The task is to determine the biaxial strain in the (001) plane at which the mean nearest-neighbour distance of Ge4Se3S (Pm) reaches 2.5267 Å, within 0.0008 Å. This is addressed by calculations with rev-vdW-DF2 in VASP. Only the following settings can be evaluated: -3, -2, -1 and 0 %.

The search begins at -1 %, which gives 2.5391 Å. At this stage the result is too high. It is known that stretching a crystal usually moves its atoms apart. The search therefore moves to -3 %, where the value is 2.5262 Å. The target of 2.5267 Å is met at -3 %, with 2.5262 Å, after two runs.